We want to find the pressure that brings the lattice parameter a of Nb2Pb4O9 (P-3m1) to 5.70 Å, with a tolerance of 0.01 Å, using SCAN calculations in VASP. Runs are available only at 0, 2, 4 and 8 GPa, and no intermediate settings may be used.

Starting at 0 GPa, we find 5.82 Å. So far the value is too high. Since pressure usually shortens the lattice parameters, the next setting should lie on the side that corrects this, and we therefore try 2 GPa, which gives 5.78 Å.

That moved towards the target without reaching it, so the next run goes on to 4 GPa and yields 5.74 Å. The last step went the right way but not far enough, so we continue further to 8 GPa. This gives 5.68 Å. The target of 5.70 Å falls between the results for 4 GPa and 8 GPa, two neighbouring settings, and neither of these results lies within the tolerance. The nearer is 8 GPa, at 5.68 Å. If the result changed linearly between the two settings, the target would be reached at about 6.7 GPa.

All of the runs described above appear in the following table, kept in their original order.

```
pressure (GPa)	a (Å)
0	5.82
2	5.78
4	5.74
8	5.68
```